The question considered here is which of 11 crystals of three elements has an effective hole mass of 0.95 mₑ, within 0.05 mₑ. The effective hole mass is calculated for one candidate at a time with vdW-DF in SIESTA. All structures used here were first relaxed with r2SCAN.

Previous calculations have established the minimum direct gap of all candidates. The values are collected in the table that follows.

```
candidate          minimum direct gap (eV)
ZrPbN2 (P4/nmm)                       0.86
ZrHfO4 (R-3m)                         3.70
ScCu3Se3 (R-3)                        0.94
HfSiO4 (R-3m)                         1.83
HfPbN2 (P4/nmm)                       0.87
ScInO3 (R32)                          3.32
MgCd2Se3 (Cmc2_1)                     1.47
HfTiO4 (R-3m)                         1.88
HfSnO4 (R-3m)                         2.89
Sc5GaN6 (C2/m)                        0.58
YNbO4 (P-4m2)                         2.09
```

Earlier results for crystals of three elements show that those with a larger minimum direct gap mostly have a larger effective hole mass. This guides the choice of candidates. The first candidate is ScCu3Se3, for which the effective hole mass comes out as 0.33 mₑ. Being too low, this result points to a crystal with a larger minimum direct gap. The choice falls on HfSnO4 (2.89 eV), which yields 1.12 mₑ. This is too high, so a crystal with a smaller minimum direct gap is taken next: YNbO4, whose minimum direct gap is 2.09 eV. It gives 1.42 mₑ. Against the expected tendency, YNbO4 lies further from the target. Evidently the minimum direct gap does not determine the result alone. The search proceeds. A smaller minimum direct gap is called for, as the last value was too high. For HfSiO4, with a minimum direct gap of 1.83 eV, the calculation gives 0.97 mₑ. This crystal is the one sought, and the search concludes after four runs.